## Screening films with (110) faces for a specified electron affinity

Calculations with HSE06 in VASP are used to find, among 12 films with (110) faces, one whose electron affinity equals 2.80 eV within 0.09 eV. One candidate is calculated at a time. The crystal structures were relaxed beforehand with PBEsol. Each candidate's band gap has already been calculated. The values are given in the table below.

```
candidate        crystal structure                     film  band gap (eV)
ScInN2(110)                 P4/mmm                    9.1 Å           0.96
TiPtSn2Te8(110)                  –  11 Å, Ti at the surface           0.86
BN(110)                zinc blende                    7.6 Å           3.88
InSb(110)              zinc blende                   13.8 Å           1.17
ZnS(110)               zinc blende                    3.8 Å           3.99
Sc2Si2O7(110)                 C2/m                   15.2 Å           6.13
HgSe(110)              zinc blende                    8.8 Å           1.28
AlAs(110)              zinc blende                    4.0 Å           2.62
AlSb(110)              zinc blende                   17.4 Å           1.26
GaAgSe2(110)                 I-42d                    6.3 Å           2.15
NaHO(110)                   P2_1/m                    9.4 Å           4.26
NaI(110)                 rock salt                    6.8 Å           3.94
```

Earlier results for films with (110) faces show that those with a larger band gap mostly have a smaller electron affinity. This guides the choice of the next candidate. The search starts with HgSe(110), which gives 4.49 eV. To bring the result down, a crystal with a larger band gap is chosen, namely NaHO(110) at 4.26 eV, and it yields 1.24 eV. The straight line through the two most recent results reaches the target at a band gap of about 2.83 eV. AlAs(110), whose band gap of 2.62 eV is nearest, yields 3.51 eV. As the result exceeds the target, the next candidate should have a larger band gap. BN(110), with 3.88 eV, yields 3.62 eV. BN(110) moved the result away from the target, showing that the band gap is not all that matters. To bring the result down, a crystal with a larger band gap is chosen, namely ZnS(110) at 3.99 eV, and it yields 2.77 eV. This crystal is the one that was sought, and the search ends here.